Which of 10 films with (010) faces has a minimum direct gap of 2.4 eV, within 0.1 eV? To find out, the minimum direct gap is calculated for one candidate at a time with PBEsol in the unnamed plane-wave code.

From earlier calculations, we know the mean nearest-neighbour distance of each candidate. The values are collected in the table below.

```
candidate	crystal structure	film	mean nearest-neighbour distance (Å)
Na5LiC6(010)	Imm2	6.1 Å	1.86
Sc3AlN4(010)	C2/m	7.7 Å	2.03
ScAlN2(010)	Pna2_1	10.3 Å	1.90
Al3SbAsP(010)	Cm	8.2 Å	2.41
HgP4(010)	P2_1/c	7.8 Å	2.27
LiTa2AgTe6(010)	C2/m	3.7 Å	2.72
NbAlO4(010)	Pbcn	5.6 Å	1.80
Zn2CdHg2Te5(010)	Imm2	4.5 Å	2.65
Na2Ag3Cl5(010)	C2/m	3.9 Å	2.47
SiO2(010)	Pna2_1	14.1 Å	1.60
```

In earlier results for films with (010) faces, a larger mean nearest-neighbour distance has mostly been accompanied by a smaller minimum direct gap. We use this trend to decide which of the candidates to examine.

We start with LiTa2AgTe6(010), for which the calculation gives 0.5 eV. Since the value lies below the target, we turn to a crystal with a smaller mean nearest-neighbour distance, namely HgP4(010) with 2.27 Å, and obtain 0.5 eV. The result falls short of the target. We therefore choose NbAlO4(010), with its smaller mean nearest-neighbour distance of 1.80 Å, and the calculation gives 4.0 eV. If the last two results are joined by a straight line, the target falls at a mean nearest-neighbour distance of about 2.01 Å. The nearest candidate still available is Sc3AlN4(010), at 2.03 Å, with a result of 0.6 eV. Drawing a straight line through the two latest results, we expect the target near a mean nearest-neighbour distance of 1.91 Å. The closest remaining candidate is ScAlN2(010) (1.90 Å), which yields 2.4 eV. This crystal is therefore the one the search was looking for.